## Finding the strain along [11-20] under uniaxial stress that gives NbMoS4 (P-6m2) a target uniaxial stress

The task is to find the strain along [11-20] under uniaxial stress at which NbMoS4 (P-6m2) has a uniaxial stress of -0.65 GPa, within 0.10 GPa. Calculations with GFN1-xTB in tblite 0.8.0 provide the answer. You can run the calculation only at -1, -0.5, +0.5 and +1 %.

The search begins at +1 %, which gives 1.14 GPa.

So far the result is too high. We know that more stretching needs more tensile stress. This tells us which side to search, and the next run uses -0.5 %, which gives -0.58 GPa.

This lies within the tolerance, so the search stops.